This search asks which of 10 crystals that contain barium reaches an effective hole mass of 0.65 mₑ, with a tolerance of 0.07 mₑ. The calculations use r2SCAN in VASP 6.6.1 and treat the candidates one by one.

The band gap of each candidate is already known from earlier calculations, and the table below lists it.

```
candidate,structure,band gap (eV)
Ba3GaPO7,P6_3mc,3.682
BaSrTi2O6,Fm-3m,2.191
Ba2NF,P-3m1,1.829
Ba3CaTa2O9,P6_3/mmc,4.171
BaPdTe,I4_1md,0.531
Ba3TiSn2O9,P4/mmm,2.155
BaCuAgO2,C2/c,2.142
Ba4Sn3PbS8,P1,1.977
BaTi2SnO7,Imma,1.697
BaSrZnP2,Cmc2_1,0.939
```

We can let earlier results guide the search. Among crystals that contain barium, those with a larger band gap have mostly also shown a larger effective hole mass.

The first candidate is BaCuAgO2, and the calculation gives an effective hole mass of 0.95 mₑ.

The result is too high. Following our rule, we turn to Ba2NF, which has a smaller band gap of 1.829 eV, and obtain 2.13 mₑ.

With Ba2NF, the value went the wrong way, so the band gap cannot be the only thing that counts. The search goes on. Since the result is too high, the next candidate should have a smaller band gap. BaPdTe, at 0.531 eV, gives 0.26 mₑ.

Estimate by straight line: band gap ≈ 0.802 eV. Next BaSrZnP2 (0.939 eV): 0.38 mₑ.

This is too low, so we next try a crystal with a larger band gap: BaTi2SnO7, whose band gap is 1.697 eV. It gives 0.66 mₑ.

With this result we have found the crystal we were after, and no further calculations are needed. In total, the search for 0.65 mₑ took five runs.